The ionisation energy of sheets that contain tellurium and the choice of a suitable crystal

From 11 sheets that contain tellurium, a crystal is to be identified whose ionisation energy is 8.31 eV, within 0.03 eV. The ionisation energy is obtained one candidate at a time from r2SCAN+rVV10 calculations in VASP. The crystal structures had been relaxed with r2SCAN+D3(BJ) before these calculations. Earlier calculations provide the band gap for every candidate, as shown below.

```
candidate	form	band gap (eV)
ThTe3	single layer	1.06
CrSiTe3	2 layers	0.66
Bi3SbTe6	single layer	1.12
BiSb5Te9	2 layers	0.63
Ga2In4TeSe5	single layer	1.50
Ga5InTe6	single layer	1.80
CrGeTe3	single layer	0.68
CdMoTeO6	2 layers	3.41
Bi2Sb2Te5Se	3 layers	0.48
TiGeTe6	2 layers	0.50
BiSb3Te2Se4	single layer	1.12
```

The choice is guided by earlier results for sheets that contain tellurium: where the band gap is larger, the ionisation energy is mostly higher as well.

The search begins with Bi3SbTe6. Its ionisation energy is calculated to be 5.44 eV. The result lies below the target. The next choice is therefore CdMoTeO6, whose band gap of 3.41 eV is larger. Its result is 8.31 eV. This crystal is therefore the one sought, and the search ends.